# Which of the crystals that contain magnesium has the required bulk modulus

We look among 11 crystals that contain magnesium for one with a bulk modulus of 42 GPa, to within 2 GPa. Each candidate is calculated separately with PBEsol in GPAW 26.7.0.

For each candidate we already have the formation energy from previous calculations, as listed here:

| candidate | formation energy (eV/atom) |
|---|---|
| NaMg2AlSe4 (I-42m) | −1.0926 |
| CaMg2BiAs (P3m1) | −0.7247 |
| MgSc4ZnS8 (F-43m) | −1.7447 |
| Mg3Ag2Te4 (P-43m) | −0.5250 |
| MgZn2Se3 (P3m1) | −0.8353 |
| Mg3ZnS2O2 (Cmmm) | −1.5154 |
| MgZnSe2 (P6_3mc) | −0.9210 |
| Li2MgPb (P6_3/mmc) | −0.2632 |
| MgSc4ZnO8 (F-43m) | −3.1696 |
| CaMgSi (P4/nmm) | −0.4324 |
| MgAl2Se4 (spinel) | −0.9553 |

Earlier results for crystals that contain magnesium show that those with a higher formation energy mostly have a lower bulk modulus. We use this to guide the choice of the next candidate.

First up is MgZnSe2, with a calculated bulk modulus of 55 GPa.

Since the value is too high, the next choice is CaMg2BiAs, whose formation energy of −0.7247 eV/atom is higher. It yields 45 GPa.

The last two results, joined by a straight line, indicate a formation energy of about −0.6658 eV/atom. The next candidate is therefore Mg3Ag2Te4, whose formation energy of −0.5250 eV/atom is closest, and the calculation gives 41 GPa.

That meets the requirement, and this crystal is the one the search was after. The search took three runs.